The aim is to find the pressure at which NiPdSi2 (P2_1) has a mean nearest-neighbour distance of 2.3871 Å, within 0.0020 Å. The runs were made with PBEsol in the unnamed plane-wave code. Calculations can be run only at the settings 0, 4, 8 and 12 GPa, so the answer has to be taken from among these values.

The result of the first run, at 0 GPa, is 2.3993 Å.

It is known that pressure usually brings the atoms closer together. As the value obtained so far is too high, the search moves to 4 GPa, and the result there is 2.3870 Å.

This meets the target of 2.3871 Å within the tolerance, and no further runs are needed.

By interpolation between the runs, the setting for exactly 2.3871 Å is about 3.97 GPa.